**Determination of the strain along [111] under uniaxial stress at which MnAu2Sn (Heusler) attains a specified uniaxial stress**

At what strain along [111] under uniaxial stress does the uniaxial stress of MnAu2Sn (Heusler) reach 0.62 GPa, within 0.10 GPa? Calculations with MS2 in GPAW 26.7.0 are used to answer this. Results can be obtained at -1.5, -0.75, +0.75 and +1.5 % and at no other setting.

The initial run is made at +1.5 % and gives 1.18 GPa.

The value so far is too high. Since more stretching needs more tensile stress, the next setting is +0.75 %, which gives 0.64 GPa.

That result lies within the tolerance, and the search is complete.